Which of the 11 crystals that contain bismuth reaches an elastic constant C12 of 21 GPa, within 1 GPa? To answer this, PET-MAD-S 1.6+D3(BJ) calculations in UPET are run for one candidate at a time.

From earlier calculations, the mean nearest-neighbour distances of the candidates are as follows.

| candidate | structure | mean nearest-neighbour distance (Å) |
|---|---|---|
| ZnHgBiI | P3m1 | 2.73 |
| Bi5SbTe6 | P3m1 | 3.08 |
| ScBiTeSe2 | R3m | 2.82 |
| CuBiPCl | P3m1 | 2.34 |
| NaBiF4 | R-3m | 2.34 |
| SnPbBiP | R3m | 2.67 |
| BiSbS3 | R3m | 2.73 |
| LiBiBr4 | R-3m | 2.88 |
| LiBiNF | R3m | 2.14 |
| ScBiTe2Se | R3m | 2.90 |
| CuBiAsCl | P3m1 | 2.44 |

Earlier results for crystals that contain bismuth show that those with a larger mean nearest-neighbour distance mostly have a lower elastic constant C12, and this guides the choice. The first candidate is ZnHgBiI, with an elastic constant C12 of 25 GPa. Too high. Next comes LiBiBr4, whose mean nearest-neighbour distance is larger, at 2.88 Å, and its result is 20 GPa. Its value matches the target of 21 GPa within the tolerance, so the search ends here.